Among 8 crystals of space group R-3m, we look for a Debye temperature of 450.20 K. A deviation of up to 10.00 K is accepted. Candidates are calculated one by one with r2SCAN, using VASP. From earlier calculations, the mean nearest-neighbour distance of each candidate is known:

```
candidate  mean nearest-neighbour distance (Å)
BaTiF6                                  1.9886
ScTlSe2                                 2.8725
Sn2SeO3                                 2.2030
K4CdP2                                  2.9159
Rh                                      2.6814
CoPtO2                                  1.9241
Pb2SeS                                  3.0196
CrB3                                    1.8272
```

Earlier results for crystals of space group R-3m show that a larger mean nearest-neighbour distance mostly goes with a lower Debye temperature. This guides the choice. First candidate: Pb2SeS. Result: 219.82 K. Too low. We move to a smaller mean nearest-neighbour distance and pick Rh, whose mean nearest-neighbour distance is 2.6814 Å. This gives 446.34 K. This is the crystal we wanted. It took two runs.